**The formation energy of crystals that contain aluminium and the selection of a candidate**

This section seeks, among 11 crystals that contain aluminium, one whose formation energy is -0.67 eV/atom within 0.04 eV/atom. Each candidate is calculated in turn with PET-MAD-S 1.6 in UPET 0.3.1.

The table below lists the mean nearest-neighbour distance of each candidate, taken from earlier calculations.

| candidate | mean nearest-neighbour distance (Å) |
|---|---|
| La3AlC (Pm-3m) | 2.80 |
| AlGaIn2SbAs3 (Pm) | 2.54 |
| YSc2Al2N5 (Immm) | 2.13 |
| Al2AsP (R3m) | 2.40 |
| Al2Ga5InP8 (Cm) | 2.37 |
| AlCu (WC type) | 2.57 |
| AlCuS2 (I-42d) | 2.28 |
| Al2In2SbAs3 (Pmm2) | 2.55 |
| Mg3Al4 (C2/m) | 2.89 |
| TiTaAl6 (P-6m2) | 2.72 |
| Mg3Al (P6_3/mmc) | 3.03 |

For crystals that contain aluminium, earlier results indicate that a larger mean nearest-neighbour distance usually comes with a higher formation energy. The search uses this as a guide.

1. For AlCu, the first candidate, the formation energy comes out as -0.13 eV/atom.
2. Next comes AlCuS2, chosen for its smaller mean nearest-neighbour distance of 2.28 Å because the last result was too high, and it yields -0.99 eV/atom.
3. According to a linear estimate from the last two results, the target lies at a mean nearest-neighbour distance of about 2.39 Å. Among those left, Al2AsP is nearest (2.40 Å) and gives -0.67 eV/atom.

With this result inside the tolerance, the search among crystals ends after three runs.